**Search over strain along [11-20] under uniaxial stress for a given uniaxial stress in CdHgS2 (P3m1)**

This section looks for the strain along [11-20] under uniaxial stress at which the uniaxial stress of CdHgS2 (P3m1) is -0.89 GPa, within 0.09 GPa. All runs use PBEsol in GPAW. The accessible settings are limited to -2, -1, +1 and +2 %, and no intermediate values can be run.

The first run, at +1 %, gives 0.47 GPa. It is known that more stretching needs more tensile stress. With the current value too high, the search moves to -1 %, and the run returns -0.47 GPa. Drawing a straight line through the last two results points to about -1.9 %. At -2 %, the nearest setting available, the result is -0.94 GPa. That result lies within the tolerance, so the search stops here after three runs.